We seek the strain along [010] under uniaxial stress for which the uniaxial stress of GeSn (Imm2) equals 0.83 GPa within 0.20 GPa. The calculations are done with PBEsol using GPAW 26.7.0. Runs were possible only at the settings -2, -1, +1 and +2 %.

At -2 %, the calculation yields -1.60 GPa.

The value obtained so far is too low. Since more stretching needs more tensile stress, the search moves to +1 %. This run gives 0.73 GPa.

The result is within the tolerance. No further runs are needed.